For MgS (rock salt), the isotropic strain is varied until the band gap comes within 0.01 eV of 2.56 eV. All runs use LDA in the unnamed plane-wave code. Calculations can be run at -3, -2.5, -2, -1.5, -1, -0.5, 0, +0.5, +1, +1.5, +2, +2.5 and +3 % and at no other settings.

First run: 2.65 eV at 0 %. The value is above the target. A second run at -1.5 % is needed to find the direction. It gives 2.74 eV.

A linear estimate from the last two runs puts the target near +1.50 %. The run is made at +1.5 %, the closest available setting. The result is 2.56 eV. The search ends here, after three runs. The result is within the tolerance.